Finding the thickness of a film with (10-10) faces that gives InSb (wurtzite) a chosen electron affinity

The question here is at which thickness of a film with (10-10) faces the electron affinity of InSb (wurtzite) reaches 3.74 eV, to within 0.02 eV. We answer it with PBEsol calculations in VASP 6.6.1. Only a fixed set of settings is available for the runs, namely 4, 8, 12 and 15.9 Å.

We begin at 12 Å and obtain 3.99 eV. That is higher than we want. One run alone does not show which way the setting should change, so a second run follows at 4 Å, giving 3.73 eV. The value is within the tolerance, which completes the search after two runs.